### Finding the biaxial strain in its plane that gives GaSe (single layer) the wanted mean nearest-neighbour distance

The target is a mean nearest-neighbour distance of 2.4510 Å for GaSe (single layer), within 0.0008 Å. I varied the biaxial strain in its plane and calculated each setting with PET-MAD-S 1.6 in UPET. At the moment the only settings I can compute are -0.8, 0, +0.8 and +1.6 %.

Starting at 0 %, I got 2.4569 Å.
Right now the value is too high. Since stretching a crystal usually moves its atoms apart, I moved to -0.8 %. The value there is 2.4513 Å.
That result meets the target within the tolerance. No further runs are needed.